Calculations with G0W0@PBE in VASP, one candidate at a time, look for a minimum direct gap of 2.340 eV within 0.100 eV among 10 crystals of space group Pmm2. The structures used had been relaxed with PBE+D3(BJ). Each candidate with its mean atomic mass, known beforehand:

| candidate | mean atomic mass (u) |
|---|---|
| In2BrClO2 | 62.83 |
| AlB3N4 | 14.43 |
| Al2Se2BrCl | 54.54 |
| W3MoSe8 | 106.60 |
| W3MoTe2Se6 | 114.71 |
| NaAuICl | 95.58 |
| WMo3S8 | 60.68 |
| Mo2SeS3 | 61.18 |
| W3MoS8 | 75.33 |
| LiAuICl | 91.56 |

In earlier results for crystals of space group Pmm2, mean atomic masses and minimum direct gaps mostly move in opposite directions: a higher mean atomic mass usually means a smaller minimum direct gap. This guides the choice.

First candidate: In2BrClO2, 3.874 eV. Above the target, so a higher mean atomic mass is tried next. W3MoSe8, at 106.60 u, gives 1.357 eV. Linear estimate for mean atomic mass: about 89.51 u. Next LiAuICl, the nearest remaining at 91.56 u: 2.425 eV. Match found after three runs: this crystal meets 2.340 eV within tolerance.